### Maximum zone-centre phonon frequency without LO shift among crystals of 5 elements

The question: which of 10 crystals of 5 elements has a maximum zone-centre phonon frequency without LO shift of 330.6 cm⁻¹, within 20.0 cm⁻¹? The maximum zone-centre phonon frequency without LO shift is calculated with r2SCAN in the unnamed code, for one candidate at a time.

Earlier calculations give the volume per atom of each candidate. They are listed below.

| candidate | volume per atom (Å³) |
|---|---|
| BaSrHfPbO6 (F-43m) | 14.81 |
| Zn2Pb2TeSe2S (P3m1) | 30.38 |
| ZnAg2SiSe2S2 (C2) | 22.31 |
| KCdCO3F (P-6m2) | 13.92 |
| CdCu2SnSe3S (Cm) | 23.67 |
| ZnAu2SiSe2S2 (C2) | 22.32 |
| AlGaIn2AsP3 (Cm) | 23.55 |
| ZnCu2SiSe2S2 (C2) | 19.43 |
| Sr2Ti2Sb2OF2 (I4/mmm) | 19.66 |
| AlGaCu2Te2Se2 (C2) | 24.50 |

Among crystals of 5 elements, a larger volume per atom mostly goes with a lower maximum zone-centre phonon frequency without LO shift. We use this to choose the next candidate.

First up is ZnAg2SiSe2S2, with a result of 491.6 cm⁻¹. This is above the target. Next comes AlGaCu2Te2Se2, whose volume per atom is larger: 24.50 Å³. It gives 329.4 cm⁻¹. So this crystal is the one sought. We stop here.